This section finds, by MACE-MPA-0 calculations in MACE 0.3.16, the share of Zn replaced by Hg at which the Poisson's ratio of ZnSe (wurtzite) comes within 0.0020 of 0.3566. Calculations are available only at 0, 25, 50, 75 and 100 %.

Starting at 75 %, the value obtained is 0.3525.

This is too low. The direction of the dependence is not yet known, so a second run is made at 50 %. It gives 0.3404.

Wrong direction. Reversing to 100 % yields 0.3572.

This satisfies the tolerance for the target value 0.3566, and the search ends after three runs.

The setting for exactly 0.3566, interpolated from the runs, is about 96.8 %.

The table below gives every run in chronological order.

```
share replaced (%)	Poisson's ratio
75	0.3525
50	0.3404
100	0.3572
```